I wanted to find which of 12 crystals that contain oxygen has a mean nearest-neighbour distance of 2.12 Å, within 0.02 Å, calculating the mean nearest-neighbour distance for one candidate at a time with MACE-MPA-0 in MACE.

The candidates and their known mean atomic mass are as follows.

```
candidate	structure	mean atomic mass (u)
MgCuO2	Ama2	30
Mg2Cd3O5	Cm	47
Ca4AsPO	P4/mmm	40
HfTi2VO8	P2	38
Rb3AuO	Pm-3m	94
Sr3ZrTiRuO9	P3m1	43
Sr7CaTi8O24	Pm-3m	36
Zr2Pb3O7	I4/mmm	76
HfTiTa2O8	I4/mmm	60
Na2Al3AgO6	C2/m	28
CsHf2InO6	P4/mmm	70
KHf2TiO6	C2/m	54
```

Earlier results for crystals that contain oxygen link the two properties: a higher mean atomic mass mostly means a larger mean nearest-neighbour distance. I pick the candidate accordingly.

My first calculation was for Rb3AuO. It gave 3.00 Å. Since the value exceeds the target, I took Sr7CaTi8O24, whose mean atomic mass is lower at 36 u. The result was 2.13 Å. This crystal is the one I was looking for.